The target is a band gap of 3.6 eV, with a tolerance of 0.1 eV. The candidates are 13 crystals that contain bismuth. The band gap comes from r2SCAN+rVV10 calculations in the unnamed plane-wave code, one crystal at a time. The table lists the mean nearest-neighbour distance of each candidate, taken from earlier calculations.

```json
[
  {"candidate": "Bi2Te2S", "structure": "R-3m", "mean nearest-neighbour distance (Å)": 3.0162},
  {"candidate": "LaNiBi", "structure": "half-Heusler", "mean nearest-neighbour distance (Å)": 2.8889},
  {"candidate": "ScRu2BiO6", "structure": "R3", "mean nearest-neighbour distance (Å)": 2.0739},
  {"candidate": "BiSb5Te6Se3", "structure": "Cm", "mean nearest-neighbour distance (Å)": 2.9855},
  {"candidate": "TaPb2BiO6", "structure": "Pmm2", "mean nearest-neighbour distance (Å)": 2.0784},
  {"candidate": "PbBiAsI2", "structure": "P-6m2", "mean nearest-neighbour distance (Å)": 3.0741},
  {"candidate": "LiWBiO6", "structure": "Imma", "mean nearest-neighbour distance (Å)": 2.0011},
  {"candidate": "Bi2Te2Se", "structure": "R-3m", "mean nearest-neighbour distance (Å)": 3.0533},
  {"candidate": "Li2NbBiO6", "structure": "R3", "mean nearest-neighbour distance (Å)": 2.0056},
  {"candidate": "NiAuSn6Bi2", "structure": "C2", "mean nearest-neighbour distance (Å)": 2.7428},
  {"candidate": "Ba2TaBiO6", "structure": "P4/mmm", "mean nearest-neighbour distance (Å)": 2.2464},
  {"candidate": "GaBiO3", "structure": "R3c", "mean nearest-neighbour distance (Å)": 1.9998},
  {"candidate": "Sc3BiTe2Se4", "structure": "Cm", "mean nearest-neighbour distance (Å)": 2.7456}
]
```

Among crystals that contain bismuth, those with a larger mean nearest-neighbour distance mostly have a smaller band gap. The search uses this as a guide.

Starting with LaNiBi gives 0.5 eV. The result is below the target. The next candidate should have a smaller mean nearest-neighbour distance. GaBiO3, at 1.9998 Å, gives 3.5 eV. That is close enough to 3.6 eV. This crystal is the one looked for.